For SiO2 (rutile), a transverse strain of -0.790 % is wanted, within 0.080 %. The strain along [100] under uniaxial stress that gives it is found from PBEsol calculations in VASP 6.6.1. No settings other than -3, -1.5, +1.5 and +3 % can be used for the runs.

A first run at -1.5 % gives 0.420 %. The present value is too high. The side to search is set by a known relation: a crystal that is stretched in one direction usually shrinks across it. Accordingly +3 % is used. It yields -0.808 %. The tolerance is met, so no further runs are needed. For exactly -0.790 %, about +2.93 % would be needed. This is found by interpolation between the runs.